The task is to find the biaxial strain in the (001) plane at which the band gap of Sc2AsPO8 (I-4m2) reaches 4.15 eV, within 0.01 eV. Calculations with PBE in CP2K 2026.2 answer it. Before these calculations, the structures had been relaxed with r2SCAN. Settings are fixed in advance. They are -1.5, -0.75, 0, +0.75 and +1.5 %, and runs are possible at these only.

The search starts at +0.75 %. The result is 4.05 eV.

The value is too low. With only one run, the right direction is unclear. The second run, at -0.75 %, gives 4.12 eV.

The last two runs define a straight line. It meets the target near -1.39 %. The run is made at -1.5 %, the nearest setting, and gives 4.15 eV.

This is within the tolerance. The search ends.